Question: at which pressure does the minimum direct gap of ZrHfO4 (Pc) reach 4.30 eV, within 0.02 eV? Calculations with PBEsol in VASP 6.6.1 answer it. Runs are possible only at 0, 2.5, 5, 7.5 and 10 GPa.

A run at 0 GPa opens the search with 3.81 eV. The first run uses the setting at one end of the range and gives a value that is too low. Only settings on one side remain, so 2.5 GPa comes next. It gives 3.87 eV. The result moves closer but still misses the target. A run further on, at 7.5 GPa, gives 4.17 eV. The linear estimate from the last two runs is about 9.7 GPa. We run at 10 GPa, the closest available setting, and get 4.31 eV. That is within the tolerance. The search ends after four runs.